Sought is the biaxial strain in the (0001) plane at which YFe3 (R-3m) has a density of 6.91 g/cm³, within 0.01 g/cm³. Calculations with MACE-MPA-0 in MACE 0.3.16 are used. Results can be obtained at -1.6, -0.8, 0, +0.8 and +1.6 % and at no intermediate or additional settings.

A first run is made at 0 %, giving 6.84 g/cm³. It is known that stretching a crystal usually lowers its density. With the current value too low, −0.8 % was therefore chosen next, and 6.91 g/cm³ was obtained. This result lies within the tolerance of the target value, so no further runs were made.